The lattice parameter a of LiCl (rock salt) depends on the share of Cl replaced by I. The aim is a value of 5.806 Å, within 0.060 Å. The runs use r2SCAN in VASP. Calculations are available only at 0, 12.5, 50, 87.5 and 100 %.

At 100 %, the first run gives 5.995 Å. A value that is too high came from the first run. That run used a setting at the end of the range. The remaining candidates all lie on one side. 50 % comes next. The result is 5.625 Å. By a straight line through the last two results, the target lies at about 74 %. Of the available settings, 87.5 % is nearest. It yields 5.908 Å. 50 % and 87.5 % are neighbouring settings. The target of 5.806 Å lies between their results. Neither result is within the tolerance. The closer one is 87.5 %, with 5.908 Å. A straight line between the two results reaches the target at about 74 %.